Calculations with PBE in the unnamed code were used to find the biaxial strain in the plane normal to [001] at which BeSe (zinc blende) has an energy above the undeformed crystal of 15 meV/atom, within 1 meV/atom. Calculations are available only at -2.97, -1.6, -1.21 and −0.62 %.

A first calculation at −0.62 % yielded 1 meV/atom. So far the result is too low. It is known that the energy rises as the crystal is deformed further. The search therefore moves to −1.21 %. There the value is 2 meV/atom.

The last change moved toward the target but fell short. A run further on, at −1.6 %, gave 4 meV/atom. Since the last step moved toward the target without reaching it, we went on to −2.97 %. This gave 14 meV/atom. With 14 meV/atom at −2.97 %, the target was reached.

The table that follows reports each run in the order of calculation.

| strain (%) | energy above the undeformed crystal (meV/atom) |
|---|---|
| −0.62 | 1 |
| −1.21 | 2 |
| −1.6 | 4 |
| −2.97 | 14 |